Calculations with PBEsol in GPAW 26.7.0 serve to find the strain along [001] under uniaxial stress that brings the volume per atom of SiGe (Pmma) to 21.219 Å³, to within 0.010 Å³. Calculations are available only at -2.4, -1.6, -0.8 and 0 %, so the answer must be chosen from these settings.

In the first run, at -1.6 %, the value obtained is 21.296 Å³. The value so far is too high. Since stretching a crystal usually gives it more volume, the next run uses -2.4 %, which gives 21.226 Å³. With this result inside the tolerance, the search stops.